The in-plane stress of FeNi3 (R-3m) should come to 1.81 GPa, within 0.50 GPa. I searched for the biaxial strain in the (0001) plane that does this, using SevenNet-0 in SevenNet. We can only run it at -2, -1, +1 and +2 %.

The starting point was +2 %, which gave 4.12 GPa. The value is too high. From physics, more stretching needs more tensile stress. So the next run uses +1 %. The result is 2.08 GPa. This lies within the tolerance of the target. The search took two runs.